**Search for a target maximum atomic spin moment among crystals of space group R-3**

The aim was to find which of 12 crystals of space group R-3 has a maximum atomic spin moment of 3.513 μB, within 0.100 μB. Candidates were calculated one after another using PBE in Quantum ESPRESSO. Earlier calculations provide the mean nearest-neighbour distance for every candidate. These values are given in the following table.

```
candidate   mean nearest-neighbour distance (Å)
ScFeO3                                   1.9836
TiCoO3                                   1.9152
La2MgMoO6                                2.1084
FeCu5Sn6                                 2.5991
Rb2LiOs2O6                               2.1808
FeNiSi2O6                                1.7027
Co2Te3                                   2.5835
VMnO3                                    1.9171
Na2LiOs2O6                               2.0704
Ca2LaFeO6                                2.0352
LiMnPO4                                  1.6700
NbCu2BiO6                                1.9526
```

For crystals of space group R-3, earlier results indicate that the maximum atomic spin moment is mostly smaller where the mean nearest-neighbour distance is larger. The choice of candidates follows this trend.

1. NbCu2BiO6 was calculated first and gave a maximum atomic spin moment of 0.524 μB.
2. The last result fell short of the target. We therefore moved to a smaller mean nearest-neighbour distance and calculated LiMnPO4 (1.6700 Å), obtaining 4.096 μB.
3. Drawing a straight line through the last two results gives a mean nearest-neighbour distance of about 1.7161 Å for the target. We chose FeNiSi2O6, at 1.7027 Å, and obtained 3.551 μB.

It is therefore the crystal that was looked for. The search required three runs.